# Choice of the strain along [010] under uniaxial stress for a given density of Sc5InN6 (P2/m)

The aim is to find the strain along [010] under uniaxial stress at which Sc5InN6 (P2/m) has a density of 5.078 g/cm³, to within 0.006 g/cm³. Calculations use MACE-MPA-0 in MACE. Only the settings -2, -1, 0, +1 and +2 % can be used.

We start at 0 %. The result is 5.013 g/cm³. The current result is too low. It is known that stretching a crystal usually lowers its density. This points to -2 %, which gives 5.074 g/cm³. This is within the tolerance, so the search ends.